Which of the crystals of space group Pm has the wanted density

This section searches 14 crystals of space group Pm for one with a density of 6.8 g/cm³. A deviation of 0.2 g/cm³ is allowed. Each candidate is calculated separately with rev-vdW-DF2 in VASP 6.6.1.

The table below shows the known mean atomic mass of each candidate.

```
candidate	mean atomic mass (u)
Al8Se7S	50
Bi3SbTe4Se2	142
Zn3SnTe2Se2	91
Hf2Mo2Te7Se	127
Nb3MoTe2Se6	92
ReTeS	115
Sn4AsS2Cl	81
WMo3Te4Se3S	104
Pt4Te6SeS	138
ReMo3Te4Se4	108
W4Te3Se4S	122
Cd2Sn2Se3S	91
Mn2Ge2TeSe3	77
WMoSe4	99
```

Earlier results for crystals of space group Pm show a trend. Those with a higher mean atomic mass mostly have a higher density. We use this to guide the choice. For the first run, I chose Sn4AsS2Cl. Its calculated density is 5.2 g/cm³. The last result is below the target. So I looked for a higher mean atomic mass. WMo3Te4Se3S has a mean atomic mass of 104 u and gives 7.5 g/cm³. A linear estimate from the last two results gives a mean atomic mass of about 97 u. The closest remaining candidate is WMoSe4, at 99 u. Its result is 8.0 g/cm³. The result for WMoSe4 moved away from the target, against the rule of thumb. So the mean atomic mass is not all that counts. The search continues. Since the value is too high, the search moves to a lower mean atomic mass. The next candidate is Zn3SnTe2Se2, with 91 u. It gives 6.3 g/cm³. A straight line through the last two results puts the target at a mean atomic mass of about 93 u. Of the remaining candidates, Nb3MoTe2Se6 comes nearest, with 92 u. It gives 6.7 g/cm³. The result lies within the tolerance. This crystal is the answer, found after five runs.